Crystals of space group R3 with a given volume per atom

Among 11 crystals of space group R3, one with a volume per atom of 15.196 Å³ within 0.400 Å³ is sought. PBE calculations in SIESTA 5.4.2 treat one candidate at a time.

Known values of mean atomic mass for all candidates:

| candidate | mean atomic mass (u) |
|---|---|
| Sc2AlGaO6 | 28.3 |
| HfZn2SnO6 | 52.4 |
| Sc2GaInO6 | 37.0 |
| LiTa2AgO6 | 57.3 |
| PdPt3BiSb7 | 146.1 |
| TiZn2SnO6 | 39.3 |
| MgHf2ZnO6 | 54.3 |
| TiZnSb2S6 | 54.9 |
| Li2NbBiO6 | 41.2 |
| Li2ZrWO6 | 38.5 |
| Ru4Si3Pb | 87.0 |

The candidates are crystals of space group R3. Earlier results for crystals of space group R3 indicate that a higher mean atomic mass mostly comes with a larger volume per atom, and this guides which candidate is tried.

The search begins with Li2ZrWO6, whose volume per atom comes out at 11.100 Å³.

Too low: the search moves to a higher mean atomic mass, choosing LiTa2AgO6 (57.3 u). The result is 11.856 Å³.

A straight line through the last two results puts the target at a mean atomic mass of about 140.4 u. PdPt3BiSb7 comes nearest among those left (146.1 u) and gives 24.227 Å³.

By linear estimate from the last two results, the target lies near a mean atomic mass of 81.3 u. The closest remaining candidate, Ru4Si3Pb at 87.0 u, gives 15.027 Å³.

This matches the target of 15.196 Å³ within the tolerance, so the crystal is the one looked for.